Worked exercise: using PBE in GPAW 26.7.0, determine the pressure for which the density of NaBiO3 (R-3) equals 6.8 g/cm³ to within 0.1 g/cm³. Runs are available at 0, 1.5, 3, 4.5 and 6 GPa only, so the answer must be sought among these settings.

The opening run is made at 0 GPa, and it returns 6.2 g/cm³. It is known that pressure raises the density. With the present result too low, that points us towards 1.5 GPa, and the calculation there gives 6.4 g/cm³. A linear estimate from the last two runs puts the target at roughly 4.5 GPa. The nearest setting we can use is 4.5 GPa, and there the result is 6.6 g/cm³. The straight line through the last pair of points crosses the target at about 7.5 GPa, so the next run is at 6 GPa, the nearest setting. It yields 6.8 g/cm³. This meets the target of 6.8 g/cm³ within the tolerance, and the search ends after four runs.

For reference, the following table gathers every run made in this exercise, in the order performed.

| pressure (GPa) | density (g/cm³) |
|---|---|
| 0 | 6.2 |
| 1.5 | 6.4 |
| 4.5 | 6.6 |
| 6 | 6.8 |